Among 8 crystals that contain manganese, we calculate the Young's modulus of one candidate at a time with PET-OMat-S in UPET, looking for one within 5.0 GPa of 148.3 GPa.

The table below collects the volume per atom of each candidate, taken from earlier calculations.

| candidate | volume per atom (Å³) |
|---|---|
| MnFeAgO4 (Imma) | 11.98 |
| VMn5Co4 (P4/mmm) | 11.76 |
| Mn2CoAgSb2 (R3m) | 19.25 |
| MnNi4 (I4/mmm) | 10.80 |
| MnW (CsCl type) | 13.50 |
| Mn3Ni8Pt (P4/mmm) | 11.71 |
| MnFe2Ni9 (P-3m1) | 11.11 |
| MnFe4CoPt2 (P-6m2) | 12.76 |

Earlier results for crystals that contain manganese offer a useful guide: those with a larger volume per atom mostly have a lower Young's modulus.

Our first calculation, for MnNi4, gives 221.0 GPa.

The result is above the target, so we turn to a crystal with a larger volume per atom, namely MnW (13.50 Å³), which gives 126.6 GPa.

The linear estimate from the last two results is a volume per atom of about 12.88 Å³. That makes MnFe4CoPt2, with 12.76 Å³, the nearest remaining match, and it gives 158.1 GPa.

Here the search runs out of options. The results and the rule behind the search agree that the volume per atom should lie between 12.76 Å³ and 13.50 Å³, and no candidate we have not yet tried comes within those bounds. For comparison, MnFe4CoPt2 got closest, at 158.1 GPa.